Which of these 11 crystals that contain cadmium has a minimum direct gap of 0.770 eV, give or take 0.050 eV? We work through them one by one with WC runs in ABINIT. Structures come from an earlier relaxation with PBEsol. We already have the mean atomic mass for all candidates, listed here:

```
candidate      structure  mean atomic mass (u)
CdTe         zinc blende                   120
CdAl2O4           spinel                    33
MgCd2S3             P3m1                    58
CdZnS2             P-4m2                    60
MgCd3Te2Se2           Pm                    97
ZnCd3Te2Se2           Pm                   102
ZnCdSe2            P-4m2                    84
AlCdSbS4             I-4                    56
Mg2Cd2Te3Se         Fmm2                    92
MgCd2Te3            P3m1                   105
MgCdS2              R-3m                    50
```

For crystals that contain cadmium, past results show mean atomic mass and minimum direct gap mostly moving in opposite directions: a higher mean atomic mass, a smaller minimum direct gap. That steers the search.

1. Run 1 is MgCdS2, and the minimum direct gap comes out as 1.578 eV.
2. Too high, so we chose ZnCdSe2, with a higher mean atomic mass of 84 u. It gives 0.682 eV.
3. Too low, so we chose MgCd2S3, with a lower mean atomic mass of 58 u. It gives 1.456 eV.
4. The last result is above the target, so the search moves to a higher mean atomic mass. CdZnS2, with 60 u, gives 1.332 eV.

Stopping the search for now, with the target of 0.770 eV not reached. Based on the rule behind the search and the results in hand, the crystal would need a mean atomic mass in the range 60 u to 84 u, and none of the remaining candidates is in that range. The closest value came from ZnCdSe2: 0.682 eV.